Search among crystals that contain mercury for a target transverse speed of sound

Which of 11 crystals that contain mercury has a transverse speed of sound of 1.815 km/s, within 0.010 km/s? I calculated the transverse speed of sound with PBEsol in the unnamed plane-wave code, one candidate at a time.

I already had the mean atomic mass for each candidate, as given below.

```
candidate    structure  mean atomic mass (u)
Zn2CdHgSe4         R3m                 94.96
Cd3HgTe2Se2       P3m1                118.87
CdHg2S3           Imm2                101.63
Mg2ZnHgTe3S         Cm                 91.18
Cd2HgSeS2         Imm2                 94.75
MgZnHgTe3         P3m1                112.18
MgHgS2              Cm                 72.25
BeCdHgSe3         P3m1                 93.15
MgCd2HgS4        I-42m                 72.24
CaHgSO          P6_3mc                 72.18
Be4HgSe4S         Imm2                 58.46
```

For crystals that contain mercury, earlier results indicate that a higher mean atomic mass mostly goes with a smaller value of transverse speed of sound, and I chose the candidates with this in mind.

The first candidate is MgCd2HgS4, and its transverse speed of sound comes out as 1.864 km/s. Since the result is too high, the next candidate has a higher mean atomic mass. I chose MgHgS2 (72.25 u), which gives 1.822 km/s. I stopped at MgHgS2, which gives 1.822 km/s and so meets the target.